Selecting a crystal from the crystals of four elements by its maximum zone-centre phonon frequency without LO shift

To find a crystal among 11 crystals of four elements with a maximum zone-centre phonon frequency without LO shift of 268.8 cm⁻¹ (within 10.0 cm⁻¹), candidates were calculated one after another at the SevenNet-0 level using SevenNet. Table entries below give the bulk modulus of each candidate as known from earlier calculations.

| candidate | structure | bulk modulus (GPa) |
|---|---|---|
| Cd4Hg4SeS7 | Pm | 48.7 |
| MnFeCo3Ni3 | R-3m | 128.5 |
| Al6Sb2AsP3 | Pm | 69.0 |
| MgCdB4C4 | P2/m | 149.2 |
| ZrHfNi6B | P4mm | 196.3 |
| HfCo2PtSi4 | Pm | 159.4 |
| ZnCd4HgS6 | Cm | 54.3 |
| HfTa2CN2 | P3m1 | 300.7 |
| LaYTi2Se6 | Fm-3m | 47.8 |
| MgSn4Se2S3 | Cm | 44.6 |
| Al4CoNiRu2 | R-3m | 196.8 |

Since earlier results for crystals of four elements show that a higher bulk modulus mostly goes with a higher maximum zone-centre phonon frequency without LO shift, the candidates are chosen with this in mind.

1. The search starts with Al6Sb2AsP3, which yields a maximum zone-centre phonon frequency without LO shift of 417.8 cm⁻¹.
2. Being too high, this led us to a candidate with a lower bulk modulus, namely MgSn4Se2S3 (44.6 GPa), for which the calculation gives 228.1 cm⁻¹.
3. A linear estimate from the last two results places the target near a bulk modulus of 49.8 GPa. The closest remaining candidate is Cd4Hg4SeS7, with 48.7 GPa. It gives 269.9 cm⁻¹.

Since this lies within the tolerance, this crystal is the one that was looked for, and three runs were needed in all.